For MgF2 (rutile), the biaxial strain in the (001) plane is adjusted until the minimum direct gap comes to 7.12 eV, within 0.01 eV. The minimum direct gap is calculated with PBEsol in the unnamed plane-wave code. Runs are available only at -3.6, -2.4, -1.2 and 0 %.

The first run, at 0 %, gives 6.89 eV. The starting setting was the most extreme one available. Its value fell short of the target. Settings on the far side do not exist, so the search moved the other way. With −2.4 %, the value is 7.05 eV. The last two runs, joined by a straight line, point to about −3.5 %. The next run is at −3.6 %, the nearest setting. It gives 7.12 eV. This value lies close enough to the target of 7.12 eV. The search is complete.

The runs are summarized in the table below. They appear in the order in which they were carried out.

| strain (%) | minimum direct gap (eV) |
|---|---|
| 0 | 6.89 |
| −2.4 | 7.05 |
| −3.6 | 7.12 |